The aim is a density of 5.33 g/cm³ for GaIn2SbAs2 (Imm2), within 0.01 g/cm³, and the setting to vary is the biaxial strain in the (001) plane. Each run is a MACE-MPA-0 calculation in MACE. Keep in mind that the only settings I am able to compute are -1.5, -0.75, 0, +0.75 and +1.5 %.

My first calculation is at 0 %. It gives 5.30 g/cm³. Since the value is too low and stretching a crystal usually lowers its density, I shift to -0.75 %. The result there is 5.33 g/cm³. This is close enough to the target of 5.33 g/cm³, and the search ends after two runs.